# Finding the biaxial strain in the (0001) plane that gives LaGa2Pt3 (P6/mmm) a chosen mean nearest-neighbour distance

At which biaxial strain in the (0001) plane does the mean nearest-neighbour distance of LaGa2Pt3 (P6/mmm) reach 2.687 Å, within 0.001 Å? Calculations with WC in GPAW answer this. The choice is limited to 0, +1, +2 and +3 %, since runs are possible only there.

The first run, at 0 %, gives 2.685 Å.

The value so far is too low. Since stretching a crystal usually moves its atoms apart, the next setting is +2 %, which gives 2.695 Å.

Since the results at 0 % and +2 % bracket the target, +1 % is tried next and gives 2.690 Å.

No setting meets the target of 2.687 Å. It lies between the results for 0 % and +1 %, and the closer of these is 0 % with 2.685 Å. Linear interpolation places the target near +0.4 %.